### Search over strain along [001] under uniaxial stress for a chosen density of states near the Fermi level of Fe2NiRh (P4/mmm)

We want the strain along [001] under uniaxial stress at which Fe2NiRh (P4/mmm) has a density of states near the Fermi level of 1.069 states/eV per atom, to within 0.005 states/eV per atom. To find it we run PBE in GPAW 26.7.0 at several settings. Runs are possible only at -1.5, -0.75, 0, +0.75 and +1.5 %.

Our first setting is 0 %. It gives 1.015 states/eV per atom. Too low, but one point says nothing about the direction. A second run at -1.5 % gives 0.978 states/eV per atom.

From the last two runs, a straight line predicts the target at roughly +2.19 %. The nearest setting on offer is +1.5 %. It yields 1.069 states/eV per atom. That is close enough to 1.069 states/eV per atom to count, so the search ends after three runs.